At which biaxial strain in its plane does the ionisation energy of GaS (single layer) come to 6.203 eV, within 0.010 eV? The question is addressed by calculations with PBE, carried out in GPAW. Runs can be carried out at 0, +1.5, +3 and +4.5 %, and at no other settings.

The first run, at +3 %, gives 6.134 eV. With the result below the target and no direction yet known, a second run at 0 % is needed. It gives 6.276 eV. The last two runs, joined by a straight line, point to roughly +1.5 %. Since +1.5 % is the nearest setting available, it is calculated next and gives 6.198 eV. This lies within the tolerance, and the search ends.

The runs described above are listed below in the order in which they were carried out.

| strain (%) | ionisation energy (eV) |
|---|---|
| 3 | 6.134 |
| 0 | 6.276 |
| 1.5 | 6.198 |